The task is to find, among 11 crystals of space group I-4m2, one whose formation energy equals -0.2489 eV/atom within 0.0300 eV/atom. Calculations with PET-MAD-S 1.6 in UPET are done one candidate at a time. The table below gives the mean nearest-neighbour distance of each candidate, taken from earlier calculations.

```json
[
  {"candidate": "In2CuSbS2", "mean nearest-neighbour distance (Å)": 2.489},
  {"candidate": "ZnPb2Te3", "mean nearest-neighbour distance (Å)": 2.914},
  {"candidate": "GaIn2As3", "mean nearest-neighbour distance (Å)": 2.561},
  {"candidate": "KInF4", "mean nearest-neighbour distance (Å)": 2.104},
  {"candidate": "Ga2CuAsS2", "mean nearest-neighbour distance (Å)": 2.338},
  {"candidate": "SrZnAu5", "mean nearest-neighbour distance (Å)": 2.813},
  {"candidate": "GeBi2Te2S2", "mean nearest-neighbour distance (Å)": 2.837},
  {"candidate": "In2AgBiSe2", "mean nearest-neighbour distance (Å)": 2.696},
  {"candidate": "ZrTiW2N4", "mean nearest-neighbour distance (Å)": 2.144},
  {"candidate": "GaPb", "mean nearest-neighbour distance (Å)": 2.941},
  {"candidate": "AlIn2Sb3", "mean nearest-neighbour distance (Å)": 2.756}
]
```

Earlier results for crystals of space group I-4m2 show a pattern. Those with a larger mean nearest-neighbour distance mostly have a higher formation energy. This guides the choice of candidates.

The starting candidate is Ga2CuAsS2. The value obtained is -0.6020 eV/atom. The value is too low. A larger mean nearest-neighbour distance is called for, so In2CuSbS2 comes next (2.489 Å). The result is -0.4246 eV/atom. On a linear estimate, the target corresponds to a mean nearest-neighbour distance of about 2.639 Å. The nearest remaining candidate is In2AgBiSe2, with a mean nearest-neighbour distance of 2.696 Å. It yields -0.3246 eV/atom. A straight line through the last two results puts the target at a mean nearest-neighbour distance of about 2.853 Å. Of the remaining candidates, GeBi2Te2S2 comes nearest, at 2.837 Å. It gives -0.0958 eV/atom. The last two results define a straight line. It reaches the target at a mean nearest-neighbour distance of about 2.743 Å. Among those left, AlIn2Sb3 is closest, at 2.756 Å, and gives -0.2371 eV/atom. The result matches the target of -0.2489 eV/atom. This crystal is the one sought.